# Films that contain oxygen selected by electron affinity

Among 13 films that contain oxygen, one with an electron affinity of 5.17 eV within 0.20 eV is sought. Candidates are calculated one after another using r2SCAN in VASP 6.6.1. Each candidate's band gap has been determined in earlier calculations. The values are as follows.

| candidate | crystal structure | film | band gap (eV) |
|---|---|---|---|
| SnSiO4(100) | Pmn2_1 | 5.9 Å | 1.97 |
| YVO4(001) | I4_1/a | 11.1 Å | 3.09 |
| La2SO2(10-11) | P-3m1 | 6.2 Å | 3.52 |
| Na2TeO3(100) | Pma2 | 5.3 Å | 3.13 |
| SiO2(001) | P4_12_12 | 8.9 Å | 4.31 |
| CaTiO3(001) | Pnma | 10.7 Å | 3.11 |
| TiO2(110) | P4_2/mnm | 13.0 Å | 2.46 |
| AgReO4(001) | I4_1/a | 8.5 Å | 2.19 |
| Hf2N2O(101) | I4/mmm | 11.2 Å | 2.76 |
| MgO(001) | rock salt | 10.4 Å | 4.29 |
| Al2SiGeO7(010) | Cm | 11.8 Å | 3.63 |
| NbNiO4(001) | P2/c | 9.9 Å | 0.53 |
| BaWO4(001) | I4_1/a | 6.3 Å | 5.08 |

The choice of candidates rests on a trend seen in earlier results for films that contain oxygen, where a larger band gap mostly comes with a smaller electron affinity. Calculated first, SnSiO4(100) has an electron affinity of 5.84 eV. The value lies above the target. The search therefore moves to TiO2(110), with a larger band gap of 2.46 eV, and obtains 5.28 eV. With its result inside the tolerance, this crystal is the one sought, and no further candidates are examined.